# Finding the strain along [11-20] under uniaxial stress that gives W4TeS7 (P3m1) the wanted uniaxial stress

To find the strain along [11-20] under uniaxial stress that brings the uniaxial stress of W4TeS7 (P3m1) to 3.234 GPa, within a tolerance of 0.700 GPa, a sequence of PBE+D3(BJ) calculations was run with VASP 6.6.1. In practice this question can only be addressed at -3, -1.5, +1.5 and +3 %, since these are the only settings at which runs are possible.

At -1.5 %, the initial calculation yields -3.680 GPa. The result so far was too low, and since more stretching needs more tensile stress, the next run used +1.5 %, which gave 3.233 GPa. The search is complete after two runs: +1.5 % gives 3.233 GPa, which meets the target.